Which of 11 crystals of 5 elements has a shear modulus of 21.1 GPa, within 3.0 GPa? This was determined by calculating the shear modulus of one candidate at a time in MACE with MACE-MPA-0+D3(BJ). Earlier calculations provide formation energy for all candidates, as summarised below.

| candidate | structure | formation energy (eV/atom) |
|---|---|---|
| LaLu5ScAlO12 | Cm | −3.727 |
| Ba2SrZrTi2O9 | P-3m1 | −3.374 |
| Zn2AlGaIn2O8 | R3m | −2.043 |
| AlIn3B2As4P2 | C2 | 0.039 |
| Al2AsCNO | R-3m | −0.760 |
| Al2Ga9InSe3S9 | P31m | −0.721 |
| ScNbSiGeO8 | I-4m2 | −2.746 |
| Sc3Al2Ga2InO12 | R3 | −2.933 |
| LiInBi4Sb4Te14 | P2/m | −0.252 |
| Ba2ZrHf3Sn2O12 | Cm | −3.147 |
| Y2ScCu2AgO6 | C2 | −2.442 |

The choice was guided by a trend seen in earlier results for crystals of 5 elements: a higher formation energy mostly comes with a lower shear modulus. Starting with LaLu5ScAlO12, a value of 51.7 GPa is found. To bring the result down, Zn2AlGaIn2O8 was tried, having a higher formation energy of −2.043 eV/atom. It gives 56.5 GPa. The rule of thumb fails for Zn2AlGaIn2O8, whose result is further from the target. This shows that formation energy is not the whole story, and the search continues. As the result is above the target, LiInBi4Sb4Te14 was chosen next for its higher formation energy (−0.252 eV/atom). This gives 18.0 GPa. Taking the last two results as a straight line, the target corresponds to a formation energy of roughly −0.396 eV/atom. Al2Ga9InSe3S9 (−0.721 eV/atom) is the nearest remaining candidate, and 22.6 GPa is obtained for it. This crystal meets the tolerance and is the one that was looked for.